There are 14 films that contain gallium to choose from. We want one with a band gap of 3.43 eV, give or take 0.09 eV. We calculate one candidate at a time with PBE in VASP. The following table gives the mean nearest-neighbour distance of every candidate, taken from earlier calculations.

| candidate | crystal structure | film | mean nearest-neighbour distance (Å) |
|---|---|---|---|
| GaRu2P(100) | P2_1 | 9.5 Å | 2.34 |
| Ga3Sb2As(110) | – | 13 Å, As at the surface | 2.60 |
| Ga2In3As5(100) | I-4m2 | 6.4 Å | 2.58 |
| Al2Ga3As5(11-20) | R3m | 8.1 Å | 2.47 |
| Al3GaPt4(001) | – | 10 Å, Ga at the surface | 2.56 |
| GaAlN2(11-20) | P3m1 | 9.5 Å | 1.88 |
| Ga6As5P(010) | Cm | 18.2 Å | 2.44 |
| AlGaIn2Sb4(11-20) | R3m | 6.8 Å | 2.75 |
| AlGaO3(0001) | – | 9 Å, Ga at the surface | 1.87 |
| Al5GaAs4P2(010) | Cm | 18.0 Å | 2.41 |
| ScAl2GaN4(110) | P4mm | 4.3 Å | 2.02 |
| AlGa2In2As5(11-20) | R3m | 6.3 Å | 2.53 |
| AlGaSbAs(11-20) | P3m1 | 4.2 Å | 2.49 |
| AlGaSn(001) | – | 9 Å, Sn at the surface | 2.83 |

Among films that contain gallium, a larger mean nearest-neighbour distance mostly goes with a smaller band gap. This is known from earlier results. It guided my choice. Our first candidate is GaAlN2(11-20), with a calculated band gap of 2.21 eV. The result is below the target. The next candidate should have a smaller mean nearest-neighbour distance. We choose AlGaO3(0001), at 1.87 Å. It gives 3.45 eV. It meets the target within the tolerance. The search needed two runs to find this crystal.